We search for the share of Al replaced by In that brings the band gap of AlBN2 (Cm) to 2.93 eV within 0.10 eV, using PBEsol in VASP. Runs are available at 0, 33.3, 66.7 and 100 % and at no other setting.

A first calculation at 66.7 % gives 1.06 eV. This is too low, and one run does not show which way to go, so we try 100 % next. It gives 0.15 eV. The value moves away from the target, so the next run lies on the other side, at 33.3 %, and yields 2.21 eV. Drawing a straight line through the last two results places the target near 10 %. We take 0 %, the nearest setting we can use, and obtain 2.89 eV. That meets the target of 2.93 eV within the tolerance, and the search stops after four runs.

The table below lists every run described above, in the order we carry them out.

| share replaced (%) | band gap (eV) |
|---|---|
| 66.7 | 1.06 |
| 100 | 0.15 |
| 33.3 | 2.21 |
| 0 | 2.89 |